This search looks among 8 crystals of space group R3c for one with an electronic permittivity of 5.16, within 0.20. Candidates are calculated one by one with PBEsol in Quantum ESPRESSO 7.5.

For each candidate, earlier calculations provide the minimum direct gap. These values are given in the table.

```
candidate	minimum direct gap (eV)
AlGaO3	3.99
ScInO3	2.89
LiNbO3	3.53
ScAlO3	4.89
AlInS3	1.72
NaNbO3	2.69
NaTaO3	2.72
Au3AsS3	1.41
```

Among crystals of space group R3c, a larger minimum direct gap mostly goes with a lower electronic permittivity. This follows from earlier results and guides the search. The search begins with ScInO3. Its electronic permittivity is 4.79. The result is below the target. The next choice is NaTaO3, with a smaller minimum direct gap of 2.72 eV. It gives 5.23. The result is close enough to the target of 5.16. This crystal is the answer, found after two runs.